Among 12 crystals that contain oxygen, one with a volume per atom of 8.06 Å³ is sought. The tolerance is 0.20 Å³. Candidates are calculated one after the other with r2SCAN in VASP 6.6.1. The mean atomic mass of every candidate is already known. It is listed below.

| candidate | mean atomic mass (u) |
|---|---|
| SiO2 (C2/m) | 20 |
| Zn2GaIn3O8 (R-3m) | 48 |
| V2WMoO8 (P1) | 42 |
| LuY3Al2O9 (P31m) | 43 |
| BiSbO3 (R-3) | 76 |
| KLaHf2O6 (Amm2) | 63 |
| NaReO4 (I4_1/a) | 46 |
| Na3TiCo2O6 (C2/m) | 28 |
| Zr2HfO6 (I4/mmm) | 51 |
| Eu4As2O (I4/mmm) | 111 |
| KHf2TiO6 (Amm2) | 54 |
| ZnPtO2 (R-3m) | 73 |

Among crystals that contain oxygen, a higher mean atomic mass mostly goes with a larger volume per atom. Earlier results show this. The choice of candidate follows from it.

A first calculation for KLaHf2O6 gives 13.73 Å³. The result is above the target. So a crystal with a lower mean atomic mass comes next: Na3TiCo2O6, at 28 u. It yields 10.35 Å³. This lies above the target. The search moves to a lower mean atomic mass. The candidate is SiO2 (20 u), and it gives 8.16 Å³. This crystal is the one sought. The search ends.